**CaLi2SiO4 (I-42m): pressure required for a target minimum direct gap**

For CaLi2SiO4 (I-42m), the aim is a minimum direct gap of 6.314 eV, within 0.020 eV, by adjusting the pressure. Each run is calculated with PBEsol in the unnamed plane-wave code. No settings other than 0, 2.5, 5, 7.5 and 10 GPa were accessible to the calculations.

A first calculation at 0 GPa gives 5.848 eV. The first run, at the extreme end of the available settings, gives a value below the target, so only the settings on one side remain. The next is 5 GPa, which gives 6.166 eV. Drawn through the last two runs, a straight line meets the target at about 7.3 GPa. The next run is at 7.5 GPa, the nearest setting, and gives 6.303 eV. This lies within the tolerance, and the search ends after three runs.